Which of 11 films with (100) faces has an ionisation energy of 5.431 eV, within 0.100 eV? To answer this, candidates are calculated one after another with LDA in GPAW 26.7.0. The crystal structures had been relaxed with r2SCAN before these calculations. Values of band gap from earlier calculations are collected for all candidates in the following table.

```
candidate	crystal structure	film	band gap (eV)
TlS(100)	I4/mcm	7.7 Å	1.33
GaAlAs2(100)	Pmn2_1	8.0 Å	1.06
HfO2(100)	rutile	12.0 Å	3.92
Ga2Te5(100)	I4/m	11.8 Å	0.93
BSbO4(100)	I-4	9.6 Å	2.48
Li2SO4(100)	P2_1/c	8.1 Å	5.90
ZrO2(100)	P4_2/mnm	9.7 Å	3.85
GaIn2SbAs2(100)	Imm2	8.6 Å	0.84
BaCdAsF(100)	P4/nmm	8.8 Å	0.81
Pb2SeS(100)	P4/nmm	8.5 Å	1.05
ZrBN2Cl(100)	I-4m2	7.8 Å	2.29
```

Among films with (100) faces, a larger band gap has mostly come with a higher ionisation energy in earlier results. The search used this to decide which candidate to try.

We start with HfO2(100), which gives an ionisation energy of 7.986 eV.

The result is above the target, so we choose a crystal with a smaller band gap, namely GaIn2SbAs2(100) (0.84 eV). It gives 5.061 eV.

The last two results give a linear estimate of about 1.23 eV for the band gap. Among the candidates left, TlS(100) is closest with 1.33 eV, and its result is 5.942 eV.

A straight line through the last two results suggests a band gap near 1.05 eV. Of those remaining, Pb2SeS(100) (1.05 eV) is closest, and it gives 4.795 eV.

The value lies below the target. The next candidate, GaAlAs2(100), has a larger band gap of 1.06 eV and gives 5.381 eV.

This is within the tolerance, and the search ended after five runs with this crystal.